The task is to find which of 11 crystals that contain tin has a formation energy of -0.20 eV/atom, within 0.04 eV/atom. We calculate the formation energy for one candidate at a time with PBE+D3(BJ) in VASP 6.6.1. We start from the mean nearest-neighbour distance of each candidate, which earlier calculations provide. The table shows the values.

\begin{tabular}{lr}
\hline
candidate & mean nearest-neighbour distance (Å) \\
\hline
SnPb3I8 (P2/m) & 3.219 \\
WSnSe4 (P-6m2) & 2.643 \\
ZnSn3O4 (Amm2) & 2.114 \\
HfSnS4 (C2/m) & 2.547 \\
Re2Sn2SeS7 (Pm) & 2.392 \\
TaSn2S6 (P-3m1) & 2.538 \\
HgSnTeSe (R3m) & 2.787 \\
Sn4Te3Se5 (Cm) & 2.755 \\
NbWSn2S8 (Cm) & 2.442 \\
MgSnI2O2 (Pmm2) & 2.348 \\
HfPtSnSe6 (P3m1) & 2.637 \\
\hline
\end{tabular}

We can use a trend from earlier results here. For crystals that contain tin, those with a larger mean nearest-neighbour distance mostly also have a higher formation energy.

Our first candidate, Sn4Te3Se5, gives a formation energy of -0.15 eV/atom.

The value is above the target, so we go to a smaller mean nearest-neighbour distance. WSnSe4, with 2.643 Å, gives -0.22 eV/atom.

That matches the target within the tolerance, and the search ends with this crystal.